**The strain along [0001] under uniaxial stress at which Al2Cu4Pt (R3m) reaches a target transverse strain**

The aim is to find the strain along [0001] under uniaxial stress that gives Al2Cu4Pt (R3m) a transverse strain of −0.215 %, to within 0.050 %. We run calculations with PET-OMAD-S in UPET 0.3.1 to find it. Only the following settings are possible for the runs: -1.6, -0.8, +0.8 and +1.6 %.

We start at −0.8 %. The result is 0.234 %. It is known that a crystal that is stretched in one direction usually shrinks across it. The current value is too high, so the next setting was +1.6 %. This run gave −0.438 %. The last two runs give a linear estimate of about +0.80 %. The nearest available setting is +0.8 %. It gives −0.222 %. This is within the tolerance of the target, so the search ends.